Sought among 12 crystals that contain ruthenium: a maximum zone-centre phonon frequency without LO shift of 509.8 cm⁻¹, within 20.0 cm⁻¹. Candidates are calculated one at a time with PET-MAD-S 1.6 in UPET. The mean nearest-neighbour distance of the candidates, from earlier calculations:

```
candidate,mean nearest-neighbour distance (Å)
NbPtIrRu (P4mm),2.695
AgRu3 (Immm),2.580
Ru2AsP (Pmn2_1),2.386
RuWO4 (P-42_1m),1.935
SrHfRu4Si4 (C2/m),2.476
HfRu2N3 (P-3m1),2.157
RuGe (P2_13),2.432
TiAlRuW (F-43m),2.682
LaCd2Ru2B (P4/mmm),2.464
AuRu (WC type),2.786
Cu2Ru (CdI2 type),2.547
TiRuMo2N2 (Imm2),2.089
```

Among crystals that contain ruthenium, those with a larger mean nearest-neighbour distance have mostly had a lower maximum zone-centre phonon frequency without LO shift in earlier results, which guides the search.

First candidate: SrHfRu4Si4, 417.0 cm⁻¹.

Since the result falls short, the next pick has a smaller mean nearest-neighbour distance: Ru2AsP at 2.386 Å, yielding 383.1 cm⁻¹.

Contrary to the rule of thumb, Ru2AsP moved the result away from the target. Something besides mean nearest-neighbour distance matters here. The search goes on. Since the result falls short, the next pick has a smaller mean nearest-neighbour distance: TiRuMo2N2 at 2.089 Å, yielding 513.2 cm⁻¹.

This crystal is the one looked for, and the search ends here.